Find one of 11 films that contain nickel whose density of states near the Fermi level is 0.479 states/eV per atom, within 0.030 states/eV per atom. You compute the candidates one after another using PBE in VASP.

Previous calculations supply the mean nearest-neighbour distance of all candidates, listed below.

```
candidate,crystal structure,film,mean nearest-neighbour distance (Å)
Cd2Ni3Sn2(110),C2/m,3.9 Å,2.495
HfNi(001),Cmcm,4.1 Å,2.494
CaNi2As2(100),I4/mmm,8.2 Å,2.447
ZnNi(110),–,"8 Å, Zn at the surface",2.489
NbNi2Ge(100),Pmmn,6.0 Å,2.457
CoNi2Ge3(010),–,"10 Å, Co at the surface",2.378
NiIr2(0001),–,"13 Å, Ir at the surface",2.577
CoNiGe2(010),Pmc2_1,6.0 Å,2.312
NiPtSiGe(100),Pmn2_1,3.5 Å,2.388
Mn2Fe2Ni(001),–,"7 Å, Mn at the surface",2.512
InNi4Sb(11-20),P-6m2,4.3 Å,2.530
```

Earlier results for films that contain nickel show that a larger mean nearest-neighbour distance mostly goes with a higher density of states near the Fermi level. We use this to choose the next candidate.

You start with CaNi2As2(100), which gives 0.605 states/eV per atom. The result lies above the target. You move to a smaller mean nearest-neighbour distance and pick NiPtSiGe(100) (2.388 Å), which yields 0.646 states/eV per atom. With NiPtSiGe(100), the value moves the wrong way. The mean nearest-neighbour distance does not tell the whole story, so you keep searching. Since the value exceeds the target, CoNi2Ge3(010) comes next, with a smaller mean nearest-neighbour distance of 2.378 Å. It gives 0.572 states/eV per atom. The value is too high. Next is CoNiGe2(010), whose mean nearest-neighbour distance of 2.312 Å is smaller, and the result is 0.482 states/eV per atom. CoNiGe2(010) meets the target with 0.482 states/eV per atom, after four runs.